For BiSbTe2Se (Cm), the biaxial strain in the (001) plane is sought at which the volume per atom comes to 30.9 Å³, with a tolerance of 0.1 Å³. Each run is a PET-OMat-S+D3(BJ) calculation in UPET 0.3.1. Calculations are available only at -3, -1.5, 0, +1.5 and +3 %.

Beginning at +1.5 %, the calculation returns 31.8 Å³. It is known that stretching a crystal usually gives it more volume. Given a result that is too high, the search continued with 0 %, which gave 31.4 Å³. A straight line through the last two runs reaches the target at about -1.9 %. The nearest available setting is -1.5 %, which gives 30.9 Å³. The value falls within the tolerance, which ends the search after three runs.